# A search over the strain along [100] under uniaxial stress for a given density of Zr2TiMoS8 (P2/m)

For Zr2TiMoS8 (P2/m), the question was which strain along [100] under uniaxial stress would bring the density to 4.072 g/cm³, within 0.005 g/cm³. Runs with rev-vdW-DF2 in VASP were made to settle it. Calculations were limited to the settings -2, -1, 0, +1 and +2 %.

Starting at +2 %, we found 3.983 g/cm³. Given a value that was too low, and given that stretching a crystal usually lowers its density, the search moved to +1 %. The calculation returned 4.009 g/cm³. From the last two runs, a linear estimate put the target at about -1.4 %. The nearest setting we could use was -1 %. It gave 4.061 g/cm³. The last step went the right way but not far enough, so the next run was made further on, at -2 %. It gave 4.088 g/cm³. Between -2 % and -1 % there were no further settings to try. The target, 4.072 g/cm³, lay between their results, and both missed it by more than the tolerance. The closest result was 4.061 g/cm³, from -1 %. A linear interpolation reached the target at about -1.4 %.